Goal: a lattice parameter c of 9.04 Å for Sr3CdSiGe4 (Cm), within 0.01 Å, by choice of share of Sr replaced by Ba. The runs are done with PBEsol in VASP. Only the settings 0, 33.3, 66.7 and 100 % are available for runs.

A first run at 33.3 % returns 8.94 Å. This is too low, and one run does not show which way to go. A second run at 100 % gives 9.06 Å. The target is bracketed by 33.3 % and 100 %. A run at 66.7 % gives 9.04 Å. This falls within the tolerance. The search is complete after three runs.